## Adjusting the biaxial strain in the (001) plane to reach a required density of AlBN2 (P-4m2)

At which biaxial strain in the (001) plane does the density of AlBN2 (P-4m2) come to 3.454 g/cm³, within 0.009 g/cm³? This was determined from PET-OMat-S+D3(BJ) calculations in UPET. The available settings are limited to -3.6, -2.4, -1.2 and 0 %.

The initial run was done at 0 % and yields 3.391 g/cm³. The value so far is too low. Since stretching a crystal usually lowers its density, the next run uses -1.2 %, which gives 3.449 g/cm³. This falls within the tolerance, so the search is complete after two runs.